### Finding the pressure that gives TiRu (CsCl type) a chosen Fermi velocity

The task is to find the pressure at which the Fermi velocity of TiRu (CsCl type) reaches 6.92 ×10⁵ m/s, within 0.01 ×10⁵ m/s. We answer this with LDA calculations in VASP. The workflow can run calculations only at 0, 1.5, 3 and 4.5 GPa.

Our first setting is 0 GPa. The result is 6.86 ×10⁵ m/s. The first run used the setting at one end of the available range, and its result was too low. That leaves only the settings on one side, so the workflow moves on to 1.5 GPa, which gives 6.92 ×10⁵ m/s. Since this is close enough to 6.92 ×10⁵ m/s, within the tolerance, no further runs are needed. The search took two runs in total.